The goal is a uniaxial stress of 0.9 GPa, within 0.2 GPa, for La2O3 (P-3m1). The setting to adjust is the strain along [0001] under uniaxial stress, and each run uses PBE in VASP. You may choose from -2, -1, +1 and +2 %, and no other settings are possible.

The search begins at +2 %, which gives 1.8 GPa. So far the result is too high, and it is known that more stretching needs more tensile stress. The search therefore continues with -1 % and obtains -0.9 GPa. Next, a linear estimate from the last two runs gives about +1.0 %, so the run is made at +1 %. It gives 0.9 GPa. This result lies within the tolerance, and the search ends here.